This memo records a search for the biaxial strain in the (0001) plane at which CrB2 (P6/mmm) reaches a mean nearest-neighbour distance of 1.8965 Å, give or take 0.0030 Å. All runs use PBEsol in VASP. The settings open to me are -1.5, 0, +1.5 and +3 %. Nothing in between can be run.

The first run, at +3 %, gives 1.9221 Å. It is known that stretching a crystal usually moves its atoms apart. The value I have is too high, so I stepped to +1.5 % on the appropriate side and obtained 1.9028 Å.

The direction was right, but the step was too short. The next run is at 0 %, with 1.8876 Å. The search ends without a match. Between the neighbouring settings 0 % and +1.5 % the result crosses 1.8965 Å, but neither run is within tolerance. I record +1.5 % as the closest, with 1.9028 Å, and estimate by straight-line interpolation that 1.8965 Å would be reached at about +0.9 %.

Below is a summary of each run mentioned so far, kept in the order they were made.

| strain (%) | mean nearest-neighbour distance (Å) |
|---|---|
| 3 | 1.9221 |
| 1.5 | 1.9028 |
| 0 | 1.8876 |